Among 9 crystals of space group P3m1, we look for one whose density of states near the Fermi level equals 0.226 states/eV per atom to within 0.010 states/eV per atom. The density of states near the Fermi level is calculated with LDA in GPAW, one candidate after another. Before these calculations were made, the crystal structures had been relaxed with a different method, rev-vdW-DF2. To steer the search we use the mean atomic mass, which is already known for every candidate, as shown in the table below.

\begin{tabular}{lr}
\hline
candidate & mean atomic mass (u) \\
\hline
NbMoTe2Se2 & 100.3 \\
CdSiNCl & 47.5 \\
ZrWSnTe6 & 128.8 \\
Ge2PbC & 91.1 \\
HfWTeS3 & 97.7 \\
GePb2C3 & 87.2 \\
ZrWSnSe6 & 96.4 \\
ReSnTe2S2 & 104.0 \\
Si3Ge2PbC2 & 57.6 \\
\hline
\end{tabular}

Among crystals of space group P3m1, a higher mean atomic mass has mostly gone together with a higher density of states near the Fermi level in earlier results. We use this trend to decide which candidate to try next. For the first candidate, ZrWSnTe6, the density of states near the Fermi level comes to 0.542 states/eV per atom. Since the result is too high, GePb2C3 comes next. Its mean atomic mass of 87.2 u is lower. The calculation gives 0.223 states/eV per atom. This crystal thus meets the target of 0.226 states/eV per atom within the tolerance, and the search is complete after two runs.